The task is to find the strain along [100] under uniaxial stress that gives NaZnP2HO7 (P-1) a uniaxial stress of 0.9 GPa, to within 0.2 GPa. The uniaxial stress is calculated with SevenNet-l3i5 in SevenNet 0.13.0. The settings open to calculation are -3, -1.5, +1.5 and +3 %.

The search starts at +3 %, where the value is 1.3 GPa.
The current value is too high. Since more stretching needs more tensile stress, the setting should move accordingly. The next run uses −1.5 %. Its value is −1.0 GPa.
The results at −1.5 % and +3 % bracket the target. A run at +1.5 %, which lies between them, yields 0.8 GPa.
This meets the target of 0.9 GPa within the tolerance. The search stops after three runs.